A target work function of 3.935 eV, with a tolerance of 0.008 eV, is set for In (P6_3/mmc). The required thickness of a film with (0001) faces is located by calculations with PBEsol in VASP. The available settings are limited to 5.4, 8.1, 13.6 and 19 Å.

The initial calculation is performed at 13.6 Å and yields 3.980 eV. A second run at 19 Å is needed, because the first value is too high and one run gives no direction. It yields 3.932 eV. The result is close enough to 3.935 eV, so the search is ended. In total, two runs were made.